**HfB2 (P6/mmm): the share of Hf replaced by Nb that gives a wanted mean nearest-neighbour distance**

Question: which share of Hf replaced by Nb gives HfB2 (P6/mmm) a mean nearest-neighbour distance of 2.0256 Å, to within 0.0020 Å? Runs with ABINIT 10.8.3 at the PBE level settle it. We can run at 0, 25, 50, 75 and 100 % and at no other setting.

A first calculation at 25 % yields 2.0349 Å. Since the value is too high and one run leaves the direction open, we test 75 % and get 2.0166 Å.

A linear estimate from the last two runs puts the target at about 50 %, so we run the closest setting, 50 %, and get 2.0246 Å. That matches 2.0256 Å within tolerance, so the search stops here, after three runs.